**W2SiC (R-3m): finding the pressure that gives a chosen lattice parameter a**

The task is to find the pressure that gives W2SiC (R-3m) a lattice parameter a of 2.923 Å, to within 0.003 Å. The lattice parameter a is calculated with PBEsol in the unnamed code. The settings open to calculation are 0, 1.5, 3 and 4.5 GPa.

Starting at 0 GPa, we obtain 2.942 Å. The value so far is too high. It is known that pressure usually shortens the lattice parameters. The next setting is therefore 1.5 GPa, on the side this points to. It gives 2.931 Å.

By a linear estimate, the target lies at about 2.6 GPa. The closest setting we can use is 3 GPa, which gives 2.922 Å. With this result the target is met within the tolerance. In total the search took three runs.